This search covers 11 films with (010) faces. The goal is a net spin moment per atom of 1.15 μB, within 0.04 μB. Each candidate is calculated in turn with r2SCAN in the unnamed code. The input structures had been relaxed with PBEsol.

Previously calculated values of the density of states near the Fermi level are shown below. Each row is one candidate.

| candidate | crystal structure | film | DOS within 0.2 eV of the Fermi level (states/eV per atom) |
|---|---|---|---|
| MnCrAs2(010) | – | 12 Å, Cr at the surface | 0.56 |
| Ti2Ru2SeO7(010) | – | 13 Å, Se at the surface | 0.38 |
| CrW2MoN4(010) | Cm | 5.7 Å | 0.40 |
| ZrVSe4(010) | Pc | 19.0 Å | 0.33 |
| Fe3NiSi2(010) | Amm2 | 7.8 Å | 0.53 |
| Co3B(010) | Pnma | 9.8 Å | 0.71 |
| MnFe2Ni3B3(010) | – | 8 Å, Mn at the surface | 0.41 |
| FeNiB(010) | Ima2 | 10.0 Å | 0.46 |
| MnFeP2(010) | Pmn2_1 | 15.5 Å | 0.55 |
| HfVO4(010) | – | 13 Å, O at the surface | 0.17 |
| VMn2CrAs4(010) | – | 12 Å, V at the surface | 0.72 |

The choice of candidate relies on earlier results for films with (010) faces. In those results, the net spin moment per atom is mostly larger where the density of states near the Fermi level is higher.

1. Candidate one is Ti2Ru2SeO7(010). Its calculated net spin moment per atom is 0.33 μB.
2. The value falls short of the target. The search moves to a higher density of states near the Fermi level. Co3B(010) has 0.71 states/eV per atom and gives 1.11 μB.

The result is within the tolerance of the target. This crystal is the answer, found after two runs.